For Sr2HfSnO6 (I4/m), the biaxial strain in the (001) plane is to be found at which the density comes to 6.916 g/cm³ ± 0.007 g/cm³. Each setting is calculated with SevenNet-0 in SevenNet. Within this protocol, a run can be made at each of -1.5, -1, -0.5 and 0 %, and at no setting outside this list.

A first calculation at 0 % returns 6.820 g/cm³.

The present result is too low, and stretching a crystal usually lowers its density. This points to -0.5 % as the next setting. There the value comes out at 6.867 g/cm³.

A straight line through the last two runs reaches the target at about -1.02 %. The nearest available setting is -1 %, which gives 6.914 g/cm³.

That is within the tolerance, and no further run is needed.